To settle which pressure yields a volume per atom of 23.083 Å³ for Ag3Au7Sn2Bi3 (P3m1), within 0.070 Å³, a series of optB88-vdW calculations was run in SIESTA 5.4.2. Runs are available at 0, 1.5, 3, 4.5 and 6 GPa and at no other settings.

To begin with, a run at 0 GPa gives 23.715 Å³.

It is known that pressure lowers the volume per atom. Since the value found so far is too high, the search shifts accordingly to 3 GPa, where the result is 22.905 Å³.

As the target sits between the results at 0 GPa and 3 GPa, the setting 1.5 GPa in between is tried next. The result is 23.278 Å³.

In the end no setting hits the mark. The neighbouring settings 1.5 GPa and 3 GPa give results that bracket the target of 23.083 Å³, yet neither falls within the tolerance. The closer of the two is 3 GPa, at 22.905 Å³, and a straight line between the two results would reach the target at roughly 2.3 GPa.